This entry determines, by calculations with SevenNet-0 in SevenNet, the shear strain between [010] and [001] that brings the mean nearest-neighbour distance of Sr2HfRuO6 (C2/m) to 2.1384 Å within 0.0004 Å. Only the settings 0, +2.25, +4.5 and +6.75 % may be used for the runs.

At +4.5 %, the starting point, the result is 2.1370 Å. This is too low, and a single run cannot show which way to move, so a second run is made at +2.25 %. It gives 2.1309 Å. Since the last step made matters worse, the setting is moved the other way, to +6.75 %, where the result is 2.1381 Å. The result meets the target within the tolerance, and the search stops here, after three runs.